## Selecting one of the sheets that contain chlorine by its energy above the bulk

Which of 9 sheets that contain chlorine has an energy above the bulk of 0.225 J/m², within 0.004 J/m²? Candidates are calculated one at a time with PET-OMat-S+D3(BJ) in UPET. Earlier calculations provide the mean nearest-neighbour distance for every candidate. The following table collects these values.

| candidate | form | mean nearest-neighbour distance (Å) |
|---|---|---|
| CaMg2Cl6 | single layer | 2.53 |
| Mg2ZnCl6 | 2 layers | 2.49 |
| ZrHfN2Cl2 | 2 layers | 2.32 |
| ZnCd2Cl6 | single layer | 2.56 |
| NiBrCl | 2 layers | 2.44 |
| CaCdCl4 | single layer | 2.68 |
| ZnCl2 | 4 layers | 2.47 |
| AlAgCl4 | 3 layers | 2.39 |
| Zr2BrN2Cl | single layer | 2.36 |

Earlier results for sheets that contain chlorine show that those with a larger mean nearest-neighbour distance mostly have a lower energy above the bulk. This guides the choice among the candidates.

The search starts with Mg2ZnCl6, which gives 0.211 J/m². The result is below the target. A smaller mean nearest-neighbour distance is chosen next: ZnCl2, with 2.47 Å, which gives 0.221 J/m². This value is within the tolerance. The search ends with this crystal, after two runs.